The formation energy across crystals of space group C2 and how to locate a target value

Which of these 12 crystals of space group C2 has a formation energy of -1.953 eV/atom, within 0.100 eV/atom? We calculate the formation energy with PBEsol in GPAW, one candidate at a time. The table below lists the volume per atom of each candidate, taken from earlier calculations.

| candidate | volume per atom (Å³) |
|---|---|
| GePb2O6 | 13.127 |
| BiSbTe3 | 32.107 |
| HfSi4GeO12 | 14.102 |
| Ge4SnPb | 23.483 |
| Zn2Si2As3P | 20.674 |
| TiSi3O8 | 16.965 |
| SiCO4 | 13.383 |
| MgGe2SnO7 | 12.310 |
| InAu4Si | 18.160 |
| TeSe5 | 25.168 |
| SiSnSe4 | 30.552 |
| MgZn3Si4O12 | 11.070 |

Earlier results for crystals of space group C2 show that those with a larger volume per atom mostly have a higher formation energy. We use this to guide the choice.

The first candidate is Zn2Si2As3P, and its formation energy comes out as -0.202 eV/atom.

To bring the result down, we pick a crystal with a smaller volume per atom, namely MgZn3Si4O12 at 11.070 Å³. The calculation gives -2.389 eV/atom.

A linear estimate from the last two results points to a volume per atom near 12.985 Å³. The closest remaining candidate is GePb2O6 (13.127 Å³), which gives -1.092 eV/atom.

The linear estimate gives a volume per atom of about 11.761 Å³. The nearest candidate left is MgGe2SnO7, whose volume per atom is 12.310 Å³, and its result is -1.906 eV/atom.

This crystal meets the target of -1.953 eV/atom within the tolerance, so it is the one we were looking for. The search took four runs.